### ZnBeTe2 (R3m): finding the right share of Te replaced by Se for a target density

Task: tune the share of Te replaced by Se until ZnBeTe2 (R3m) has a density of 5.31 g/cm³, within 0.03 g/cm³. All runs are r2SCAN+D3(BJ)-ATM+SOC in the unnamed plane-wave code. The available settings are limited to 0, 33.3, 50, 83.3 and 100 %, and the answer must be sought among these.

Starting point 50 %, result 5.20 g/cm³. Below target. A second run at 33.3 % should show the direction. It gives 5.30 g/cm³. Close enough to 5.31 g/cm³, so we're done.